**Reaching a set band gap in NaHO (P2_1/m) by changing the strain along [001] under uniaxial stress**

For NaHO (P2_1/m), which strain along [001] under uniaxial stress brings the band gap to 2.947 eV, within 0.010 eV? We calculate it with LDA, using GPAW. Structure relaxation was done first, with PBEsol, and the values here build on those structures. Only -2.4, -1.2, 0, +1.2 and +2.4 % are possible settings for a run here.

The first calculation is at 0 %, and it gives 2.887 eV. That is too low. One run does not tell us which way to go, so we try -2.4 % next and get 2.976 eV.

Drawing a line through the last two points puts the target near -1.6 %. We take -1.2 %, the closest option, and get 2.925 eV. The target 2.947 eV falls between the results for -2.4 % and -1.2 %, which sit next to each other in the list of settings. Both miss the tolerance. The best we can do is -1.2 %, with 2.925 eV. Interpolating linearly, the target would be hit at about -1.7 %.

For reference, the table collects all runs from above in the order they were carried out.

| strain (%) | band gap (eV) |
|---|---|
| 0 | 2.887 |
| -2.4 | 2.976 |
| -1.2 | 2.925 |